### Matching a target maximum zone-centre phonon frequency without LO shift among crystals of space group I-4m2

The search covers 14 crystals of space group I-4m2. The goal is a maximum zone-centre phonon frequency without LO shift of 286.80 cm⁻¹, within 20.00 cm⁻¹. Each candidate is calculated in turn with MACE-MPA-0 in MACE.

The table below gives the volume per atom of each candidate, taken from earlier calculations.

| candidate | volume per atom (Å³) |
|---|---|
| Ga5As4P | 23.06 |
| Al4GaSb2As3 | 25.66 |
| NbSi2BiO8 | 12.01 |
| LaFePtSi2 | 17.37 |
| LaNdAg2O4 | 16.63 |
| Hf2SiPbO8 | 12.59 |
| LuScNb2O8 | 13.93 |
| Mg2Cu3O5 | 11.90 |
| Al2InSb3 | 31.82 |
| Si2Sn | 25.04 |
| ZrSO | 19.28 |
| PbBiSbTe4 | 36.12 |
| In3SbP2 | 29.56 |
| Si3GeC2 | 13.31 |

For crystals of space group I-4m2, earlier results link volume per atom and maximum zone-centre phonon frequency without LO shift. A larger volume per atom usually comes with a lower maximum zone-centre phonon frequency without LO shift. The next candidate is chosen on this basis. The first candidate is ZrSO. Its maximum zone-centre phonon frequency without LO shift comes out at 486.28 cm⁻¹. This is above the target. A candidate with a larger volume per atom is needed, and Si2Sn (25.04 Å³) is chosen. It gives 370.84 cm⁻¹. Joining the last two results with a straight line gives a target volume per atom of about 29.23 Å³. Next is In3SbP2, the closest left at 29.56 Å³. It gives 298.32 cm⁻¹. This is the crystal sought. The search took three runs.